### Searching crystals of space group Pmm2 that contain oxygen for a target minimum direct gap

Among 8 crystals of space group Pmm2 that contain oxygen, I want one whose minimum direct gap is 2.20 eV, within 0.05 eV. I run TPSS in VASP, one candidate after another.

Known mean nearest-neighbour distances of the candidates, from earlier calculations:

```
candidate   mean nearest-neighbour distance (Å)
BaSn2PbO6                                2.1905
BaSrZrTiO6                               2.1341
BaSrHfTiO6                               2.1371
Sr2NbBiO6                                2.0988
BaSrTiSnO6                               2.1366
MgCdSnO3                                 2.0348
Sr2NbSbO6                                2.0758
ScNbPb2O6                                2.0594
```

I rely on a trend seen in earlier results for crystals of space group Pmm2 that contain oxygen: a larger mean nearest-neighbour distance usually means a larger minimum direct gap.

1. Starting with BaSrTiSnO6: 3.10 eV.
2. Too high. Moving to a smaller mean nearest-neighbour distance, the next choice is Sr2NbSbO6 (2.0758 Å), which yields 1.30 eV.
3. The last two results, joined by a straight line, point to a mean nearest-neighbour distance of about 2.1062 Å. I pick Sr2NbBiO6, at 2.0988 Å, and get 2.19 eV.

This crystal fits, which ends the search.